The task is to find, among 9 crystals that contain molybdenum, a crystal whose Debye temperature is 616 K to within 10 K. Candidates are computed one by one with PET-MAD-S 1.6 in UPET 0.3.1.

The following table collects the volume per atom of the candidates, as found in earlier calculations.

```
candidate  structure  volume per atom (Å³)
Li6MoO6          R-3                   9.7
HfNbW2Mo2       Imm2                  17.6
WMo2N3         P-6m2                  10.1
TiNb2MoN4       P3m1                  10.4
MoTeSe        Pmn2_1                  21.7
Mo2AsP         P-6m2                  15.3
HfNb2MoN4         Cm                  10.7
Mo2SiP         P-6m2                  14.6
W2MoSi6         C222                  13.3
```

In earlier results for crystals that contain molybdenum, candidates with a larger volume per atom have mostly had a lower Debye temperature, which points the search in a useful direction.

For the first candidate, TiNb2MoN4, the calculation gives 732 K.

Too high. The next candidate, W2MoSi6, has a larger volume per atom (13.3 Å³) and gives 571 K.

The value is below the target, so we turn to a crystal with a smaller volume per atom. For HfNb2MoN4, at 10.7 Å³, the result is 616 K.

So this crystal is the answer, matching 616 K closely enough.